Which strain along [010] under uniaxial stress gives the wanted transverse strain for VPt (Pmma)

I looked for the strain along [010] under uniaxial stress at which VPt (Pmma) has a transverse strain of -0.35 %, within 0.03 %. The runs used PBEsol in CP2K. Keep in mind that the settings are limited to -1.6, -0.8, +0.8 and +1.6 %.

First I tried +0.8 %. The result was -0.17 %.

The value so far is too high. We know that a crystal that is stretched in one direction usually shrinks across it. So I tried +1.6 % next. It gives -0.34 %. This lies within the tolerance of the target. The search took two runs.